## Tuning the volume per atom of K2GeSnCl6 (P4/mmm) by pressure

At which pressure does the volume per atom of K2GeSnCl6 (P4/mmm) reach 30.27 Å³, within 0.30 Å³? Calculations with PET-OMAD-S in UPET 0.3.1 answer this. The settings available for runs are 0, 2, 4, 6 and 8 GPa, and no others.

The search begins with a run at 6 GPa, which gives 25.74 Å³.

The current value is too low. The next setting follows from physics, because pressure lowers the volume per atom. We choose 4 GPa. It yields 26.83 Å³.

Drawing a straight line through the last two results gives about -2.3 GPa. The nearest setting we can use is 0 GPa. There the value is 30.22 Å³.

The result lies within the tolerance. No further runs are needed.